# Finding the biaxial strain in the (110) plane that gives TiRh (P4/mmm) a wanted density

We want the density of TiRh (P4/mmm) to be 8.886 g/cm³, within 0.010 g/cm³, and vary the biaxial strain in the (110) plane to get there. The calculations use PET-OMAD-S in UPET 0.3.1. Possible runs are restricted to the settings -3, -2, -1 and 0 %.

At 0 % the result is 8.694 g/cm³. The value so far is too low. Since stretching a crystal usually lowers its density, the next setting should lie on the side that corrects this, so the next run uses -2 %. It gives 8.820 g/cm³. A straight line through the last two runs reaches the target at about -3.0 %. The nearest available setting is -3 %, which gives 8.886 g/cm³. The result falls within the tolerance. No further runs are needed.